The aim of this search is to find which of 12 crystals that contain carbon has a shear modulus of 177 GPa, within 8 GPa. The shear modulus is calculated for one candidate at a time with PBE in CP2K.

The table below records the formation energy of the candidates, taken from earlier calculations.

| candidate | structure | formation energy (eV/atom) |
|---|---|---|
| Si3C | P-4m2 | 0.2205 |
| HfSiC2 | P-4m2 | -0.0480 |
| Ge2PbC3 | P3m1 | 0.9123 |
| ReMoTe2C2 | P2/m | 0.7873 |
| WSiC2 | P6_3mc | 0.2761 |
| WC | WC type | -0.2445 |
| HfNbC2 | P4/mmm | -0.8388 |
| GePb2C | P-4m2 | 1.0282 |
| ScTaC2 | R-3m | -0.7828 |
| Ta3WC4 | Pm-3m | -0.5159 |
| Rb2PtC2 | P-3m1 | -0.1138 |
| NbAlC2 | P4/mmm | -0.0578 |

Among crystals that contain carbon, earlier results indicate that a higher formation energy mostly goes with a lower shear modulus. The selection of candidates is guided accordingly.

1. The search started from HfSiC2, for which the calculated shear modulus is 48 GPa.
2. Because the result is too low, a candidate with a lower formation energy followed, namely HfNbC2 with -0.8388 eV/atom. The calculated value is 204 GPa.
3. From a linear estimate through the last two points, a formation energy of about -0.7019 eV/atom is expected to meet the target. ScTaC2, with -0.7828 eV/atom, lies closest, and it gave 179 GPa.

This crystal is therefore the one sought, and the search is concluded after three runs.